Here the task is to find the isotropic strain that brings the band gap of MgS (rock salt) to 2.79 eV, with a tolerance of 0.01 eV. The runs are done with PBE in the unnamed code. The runs I have available cover -4.4, -2.62, -0.35, 0 and +0.81 % and nothing in between.

Starting at -2.62 %, I find 2.92 eV. Too high, then. I do not yet know which way to move, so I try -4.4 %, which gives 3.03 eV. From a straight line through the two latest points I estimate about -0.52 %. So I run at -0.35 %, the nearest setting available, and find 2.78 eV. The result lies within the tolerance of the target, so I am done after three runs.